Using PBEsol in the unnamed code, we will calculate the maximum gap near the Fermi level of 11 tin-doped crystals that contain nitrogen one by one until we find one at 1.67 eV, allowing a deviation of 0.09 eV.

Since the distance to the site's neighbours of each candidate was calculated earlier, we can list it right away:

```
candidate  crystal structure                                                             defect  mean distance to neighbours (Å)
Y2ScGaN4                 R3m                                         Sn-doped, cell of 32 atoms                            2.246
Al2GaInN4              P-42m  Sn-doped, +1% biaxial strain in the (001) plane, cell of 32 atoms                            2.105
Hf2CN4                 P-3m1                                         Sn-doped, cell of 28 atoms                            2.092
ZnSiN2                Pna2_1                                         Sn-doped, cell of 32 atoms                            2.018
SiN2                    Pa-3                                         Sn-doped, cell of 48 atoms                            2.076
CuPN2                  I-42d                                         Sn-doped, cell of 40 atoms                            2.009
Sc2GaInN4               R-3m                                         Sn-doped, cell of 32 atoms                            2.210
Y2ScInN4                C2/m                                         Sn-doped, cell of 32 atoms                            2.293
Sc5GaN6                 C2/m                                         Sn-doped, cell of 24 atoms                            2.220
Si2CN4                  Aea2                                         Sn-doped, cell of 28 atoms                            1.884
YSc4InN6                  Cm                                         Sn-doped, cell of 24 atoms                            2.265
```

Since earlier results for tin-doped crystals that contain nitrogen show that a larger distance to the site's neighbours mostly comes with a smaller maximum gap near the Fermi level, the distance to the site's neighbours gives us a hint about where to look.

We begin with Sn-doped YSc4InN6. Its calculated maximum gap near the Fermi level is 0.83 eV.

This is too low, so a crystal with a smaller distance to the site's neighbours is taken next: Sn-doped Sc2GaInN4, with 2.210 Å. It gives 1.75 eV.

The result for Sn-doped Sc2GaInN4 is 1.75 eV, close enough to 1.67 eV, so the search ends after two runs.